Using rev-vdW-DF2 in Quantum ESPRESSO, I went through 14 sheets that contain sulfur one at a time to find one with an energy above the bulk of 0.290 J/m², allowing 0.009 J/m². Values of mean nearest-neighbour distance for all candidates were available from earlier calculations, as follows:

| candidate | form | mean nearest-neighbour distance (Å) |
|---|---|---|
| GePbS3 | 2 layers | 2.334 |
| W2SeS3 | single layer | 2.434 |
| NbMoS4 | 2 layers | 2.427 |
| GaIn3Se2S2 | single layer | 2.513 |
| Ga2In2SeS3 | 2 layers | 2.412 |
| PdPtTeS | 2 layers | 2.485 |
| ZrSeS | single layer | 2.607 |
| WMoSe2S2 | single layer | 2.453 |
| Ge2BiSbS5 | 2 layers | 2.710 |
| Hf3Se5S | single layer | 2.619 |
| PdS2 | 3 layers | 2.190 |
| YVS6 | single layer | 2.291 |
| Sc2Ge2S5 | 2 layers | 2.596 |
| Hf3Te2Se2S2 | single layer | 2.653 |

In earlier results for sheets that contain sulfur, the energy above the bulk was mostly lower when the mean nearest-neighbour distance was larger, which I used to pick the next candidate. First I calculated Hf3Te2Se2S2. Its energy above the bulk was 0.246 J/m². That was too low, so I took a crystal with a smaller mean nearest-neighbour distance next: Sc2Ge2S5, with a mean nearest-neighbour distance of 2.596 Å. It gave 0.291 J/m². The result was within the tolerance, so the search among the crystals ended here after two runs.